At which strain along [100] under uniaxial stress does Ta3VO10 (Pm) have a uniaxial stress of −6.60 GPa, within 0.50 GPa? This is determined with PBE calculations in VASP. The answer must come from runs at -2, -1, +1 and +2 %, since these are the only settings that can be computed.

The search begins at +2 %, with a result of 3.37 GPa. The current value is too high, and more stretching needs more tensile stress. The search therefore moves to +1 %. The result there is 1.90 GPa. The trend is correct but the target is not reached. At −1 %: −2.32 GPa. A straight-line estimate gives about −3.0 %. The nearest setting, −2 %, yields −6.61 GPa. The result lies within the tolerance, and no further runs are needed.